### Search among crystals of three elements for a target elastic constant C33

The target was an elastic constant C33 of 294.2 GPa, within 10.0 GPa, among 15 crystals of three elements. Calculations used PET-OMat-S in UPET, one candidate at a time.

For reference, the candidates' mean nearest-neighbour distances from earlier calculations were as follows.

| candidate | structure | mean nearest-neighbour distance (Å) |
|---|---|---|
| Ti2CuPt | P4/mmm | 2.69 |
| NaNbS2 | P6_3/mmc | 2.60 |
| ZnHgSe2 | P3m1 | 2.55 |
| NaAuCl2 | P4/mmm | 2.75 |
| CoNiSn | P3m1 | 2.53 |
| ZrNiSi4 | R-3m | 2.40 |
| CrAuSe2 | P-3m1 | 2.67 |
| Ti2Cu2Ag | R3m | 2.72 |
| NbVN2 | P3m1 | 1.93 |
| CoNi2Cu | P-6m2 | 2.47 |
| Mn2FeTe3 | R32 | 2.77 |
| Ga2HgTe4 | I-4 | 2.71 |
| VGaO3 | R32 | 1.99 |
| Cu4Te3Se | P-6m2 | 2.68 |
| Ta2SiN | P4/mmm | 2.40 |

Earlier results for crystals of three elements showed that those with a larger mean nearest-neighbour distance mostly had a lower elastic constant C33. This trend guided the choice of candidates.

The search began with CrAuSe2, which gave 98.2 GPa. Below target, so the search moved to a smaller mean nearest-neighbour distance: ZrNiSi4 (2.40 Å) gave 259.4 GPa. The result lay below the target. The next candidate, VGaO3, had a smaller mean nearest-neighbour distance (1.99 Å) and gave 277.4 GPa. Since the value fell short of the target, NbVN2 was chosen for its smaller mean nearest-neighbour distance of 1.93 Å. Its result was 295.0 GPa. It matched 294.2 GPa within the tolerance, which identified it as the crystal looked for. The search took four runs.